Memo: maximum gap near the Fermi level requirement and candidate selection among chlorine-doped crystals

Target: a maximum gap near the Fermi level of 3.819 eV, within 0.100 eV, among 13 chlorine-doped crystals. Each candidate is calculated in turn with LDA in VASP 6.6.1.

From earlier calculations, the distance to the site's neighbours of each candidate is:

| candidate | crystal structure | defect | mean distance to neighbours (Å) |
|---|---|---|---|
| Zn2CdSe3 | P3m1 | Cl-doped, cell of 24 atoms | 2.62 |
| Si2N2O | Cmc2_1 | Cl-doped, cell of 30 atoms | 2.20 |
| Na2SiO3 | Cmc2_1 | Cl-doped, cell of 36 atoms | 2.26 |
| Zn4SeS3 | P3m1 | Cl-doped, cell of 32 atoms | 2.52 |
| Li2Si2O5 | Ccc2 | Cl-doped, cell of 36 atoms | 2.22 |
| IrSbS | Pmn2_1 | Cl-doped, cell of 24 atoms | 2.58 |
| Ba2SrSn3O9 | P-3m1 | Cl-doped, cell of 30 atoms | 2.51 |
| Mg7ZnO8 | Cmmm | Cl-doped, cell of 32 atoms | 2.34 |
| Mg2TiO4 | P4_122 | Cl-doped, cell of 28 atoms | 2.41 |
| CsAlO2 | Fd-3m | Cl-doped, cell of 32 atoms | 2.31 |
| La3YO6 | P3m1 | Cl-doped, cell of 30 atoms | 2.89 |
| BaSnO3 | cubic perovskite | Cl-doped, cell of 40 atoms | 2.37 |
| SbPO5 | C2/c | Cl-doped, cell of 28 atoms | 2.02 |

Among chlorine-doped crystals, a larger distance to the site's neighbours has mostly gone with a smaller maximum gap near the Fermi level in earlier results, and the search uses this as a guide.

1. First up is Cl-doped La3YO6, at 3.353 eV.
2. The value is below target. A smaller distance to the site's neighbours should help, so Cl-doped Zn2CdSe3 (distance to the site's neighbours 2.62 Å) was run next and gives 0.730 eV.
3. The result for Cl-doped Zn2CdSe3 moved away from the target, against the rule of thumb, so distance to the site's neighbours is not all that counts. The search continues. Since the result falls short, Cl-doped Si2N2O is chosen for its smaller distance to the site's neighbours of 2.20 Å. Result: 3.879 eV.

Target of 3.819 eV met. This crystal is the one the search was after.